### Picking a crystal by its change in volume per atom among point defects in crystals that contain zirconium

We are looking among 9 point defects in crystals that contain zirconium for one with a change in volume per atom of -2.3 %, give or take 0.2 %. Each candidate is calculated separately with rVV10 in the unnamed plane-wave code. We already have the distance to the site's neighbours for all candidates from earlier calculations. Here they are.

| candidate | crystal structure | defect | mean distance to neighbours (Å) |
|---|---|---|---|
| Zr3Te2 | I4/mmm | Br-doped, cell of 25 atoms | 2.92 |
| ZrHf3S8 | C2/m | 6.25% As | 2.71 |
| ZrTiS4 | P-3m1 | Nb-doped, cell of 24 atoms | 2.50 |
| Zr2TeSe2S | P3m1 | Ta-doped, cell of 24 atoms | 2.66 |
| ZrHf2Se4S2 | Cm | Br-doped, cell of 27 atoms | 2.86 |
| ZrSeS | Cm | Al-doped, cell of 36 atoms | 2.56 |
| Zr2Hf3SeS9 | Cm | I-doped, cell of 30 atoms | 3.00 |
| ZrTiSe4 | P2/m | Cl-doped, cell of 24 atoms | 2.72 |
| ZrSe3 | P2_1/m | 16.7% Bi | 3.11 |

The choice follows a trend seen for point defects in crystals that contain zirconium. Earlier results show that a larger distance to the site's neighbours mostly comes with a larger change in volume per atom. We start with Al-doped ZrSeS: -1.4 %. That is too high, so the next pick has a smaller distance to the site's neighbours: Nb-doped ZrTiS4, at 2.50 Å. It gives -2.2 %. That is close enough to -2.3 %. This crystal is the answer, and the search took two runs.